Our task is to find the biaxial strain in the (0001) plane at which Al2AsP (R3m) has a maximum zone-centre phonon frequency without LO shift of 416.6 cm⁻¹, within 1.0 cm⁻¹. Calculations with PBEsol, run in VASP, will answer it. Only the settings -2.4, -1.2, 0, +1.2 and +2.4 % are open to calculation, and no values in between can be tried.

The search opens with a run at −2.4 %, which gives 433.8 cm⁻¹. Starting at an end of the range gave a value that was too high. That leaves a single direction to search in, and the next choice is −1.2 %. It yields 423.3 cm⁻¹. A straight line through the last two runs reaches the target at about −0.4 %. The nearest setting available is 0 %, which gives 416.3 cm⁻¹. This result lies within the tolerance, which completes the search.